A crystal with a set maximum zone-centre phonon frequency without LO shift, sought among crystals that contain mercury

Among 12 crystals that contain mercury, one with a maximum zone-centre phonon frequency without LO shift of 128 cm⁻¹, within 6 cm⁻¹, is to be found. Candidates are calculated one at a time with PET-OMAD-S in UPET 0.3.1. For guidance, the already known mean atomic mass of every candidate is tabulated below.

```
candidate,mean atomic mass (u)
ZnHg3Se4 (P3m1),123
Cd2HgTe2Se (P3m1),127
Cd2HgSeS2 (Imm2),95
ZnHgSe2 (R3m),106
HgSe (zinc blende),140
Hg5Te4S (Imm2),155
Zn2Hg2Te3Se (R3m),124
AlGaHgTe4 (I-4),115
Ti3Hg (Pm-3n),86
Cd4HgS5 (P3m1),81
HgSnTeS (Pmm2),120
CoHgPd2O4 (C2/m),67
```

Earlier results for crystals that contain mercury show that those with a higher mean atomic mass mostly have a lower maximum zone-centre phonon frequency without LO shift. This was used to guide the choice.

1. HgSnTeS is calculated first. Its maximum zone-centre phonon frequency without LO shift comes out as 205 cm⁻¹.
2. Above target, so the next candidate has a higher mean atomic mass: HgSe at 140 u, giving 125 cm⁻¹.

This crystal meets the target. The search was completed in two runs.